The goal was to identify which of 11 crystals with the rock-salt structure has a band gap of 3.8 eV to within 0.2 eV. For this purpose, the band gap was calculated with HSE06@PBE in GPAW 26.7.0, one candidate after another. Structural relaxation had been carried out separately with PBE before the properties were computed.

The mean atomic mass of each candidate is already known and is listed in the following table.

\begin{tabular}{lr}
\hline
candidate & mean atomic mass (u) \\
\hline
LiH & 4.0 \\
AlN & 20.5 \\
AgI & 117.4 \\
SrTe & 107.6 \\
CdS & 72.2 \\
MgS & 28.2 \\
NaI & 74.9 \\
MgO & 20.2 \\
AgBr & 93.9 \\
AgCl & 71.7 \\
ZnO & 40.7 \\
\hline
\end{tabular}

Earlier results for crystals with the rock-salt structure show that those with a higher mean atomic mass mostly have a smaller band gap, and this trend guided the choice among the candidates. The search started with AgCl, whose band gap comes out as 2.4 eV. This is below the target, so we turned to a crystal with a lower mean atomic mass, namely ZnO (40.7 u), which gives 2.4 eV. The value falls short of the target, and we therefore selected LiH, whose mean atomic mass of 4.0 u is lower. Its calculation gives 4.0 eV. This crystal is therefore the one sought, and the search ended after three runs.